We want to find the pressure at which Al8TeSe3O8 (C2/m) has a band gap of 0.198 eV, to within 0.020 eV, using r2SCAN calculations in the unnamed plane-wave code. All structures were first relaxed with PBEsol and then used as they were. Calculations are available only at the following settings: 0, 2.5, 5 and 7.5 GPa.

A first calculation at 5 GPa yields 0.450 eV. This is too high, and from one run alone we cannot tell which way to go. A second run at 7.5 GPa gives 0.554 eV. The last two runs, joined by a straight line, suggest about −1.1 GPa. We therefore try 0 GPa, the nearest available setting, which gives 0.208 eV. This is close enough to 0.198 eV to end the search, which took three runs in total.